At which strain along [001] under uniaxial stress does the transverse strain of RuOsAs4 (P2/m) come to -0.27 %, within 0.03 %? Calculations with PBE in GPAW 26.7.0 are used to answer this. Calculations are available only at the following settings: -1.5, -0.75, +0.75 and +1.5 %.

Starting at -1.5 %, the calculation returns 0.28 %.

It is known that a crystal that is stretched in one direction usually shrinks across it. As the value was too high, the search moved to +0.75 %, and the result was -0.13 %.

A straight line through the last two runs reaches the target at about +1.52 %. The nearest available setting is +1.5 %, which gives -0.26 %.

The deviation from the target is within the tolerance. The search therefore ends.